This section searches 16 films with (001) faces for a crystal with an ionisation energy of 6.785 eV, to within 0.200 eV. Each candidate in turn is calculated in GPAW with PBE0@PBE. For the structures themselves, a prior relaxation with PBE was used.

Values of the band gap, known from earlier calculations, are available for all candidates and are gathered below.

| candidate | crystal structure | film | band gap (eV) |
|---|---|---|---|
| SiO2(001) | P4_12_12 | 5.3 Å | 6.018 |
| TlBr(001) | rock salt | 6.8 Å | 4.604 |
| ZrSnO4(001) | I4_1/amd | 3.4 Å | 2.326 |
| SnF2(001) | P4_12_12 | 6.4 Å | 4.615 |
| PbS(001) | rock salt | 6.0 Å | 2.944 |
| Li2CO3(001) | C2/c | 5.8 Å | 7.367 |
| BaSrS2(001) | – | 12 Å, Ba at the surface | 3.919 |
| KF(001) | rock salt | 10.8 Å | 7.771 |
| SnS2(001) | Fd-3m | 5.3 Å | 2.832 |
| PbSe(001) | rock salt | 15.5 Å | 1.764 |
| Na3PSe4(001) | P-42_1c | 11.2 Å | 3.206 |
| SrMoO4(001) | I4_1/a | 9.1 Å | 6.241 |
| TaAlO4(001) | C2/m | 12.4 Å | 6.521 |
| SrS(001) | – | 12 Å, Sr at the surface | 4.340 |
| GeO2(001) | – | 11 Å, O at the surface | 4.641 |
| BiS2(001) | C2/m | 22.0 Å | 2.468 |

Among films with (001) faces, a larger band gap has mostly gone together with a higher ionisation energy in earlier results, and the search makes use of this.

For BaSrS2(001), the first candidate, the calculation gives 4.866 eV.

Since the value falls short of the target, the search moves to SrMoO4(001), whose band gap of 6.241 eV is larger. Its result is 8.800 eV.

A linear estimate from the two latest results places the target near a band gap of 5.052 eV. Among the remaining candidates, GeO2(001) (4.641 eV) is closest, and its result is 9.941 eV.

With GeO2(001), the result departs from the target rather than approaching it. This shows that the band gap is not all that matters, and the search continues. Being too high, the value points to a smaller band gap. Accordingly, TlBr(001) (4.604 eV) is calculated next, giving 6.537 eV.

The result lies below the target. The next candidate therefore has a larger band gap, namely SnF2(001) at 4.615 eV, and gives 6.743 eV.

That matches the target of 6.785 eV within the tolerance, so this is the crystal that was looked for.